Which biaxial strain in the (0001) plane gives MgZnSe2 (P3m1) a basal-plane lattice thermal conductivity at 300 K of 9.96 W/(m K)? The tolerance is 0.07 W/(m K). Runs with PBEsol in VASP 6.6.1 settle this. Only the settings -1, 0, +1 and +2 % are available for runs.

Run one is at 0 %. It gives 11.13 W/(m K). The value is too high. One run gives no direction. The second run, at +2 %, yields 9.97 W/(m K). This lies within the tolerance, and the search ends.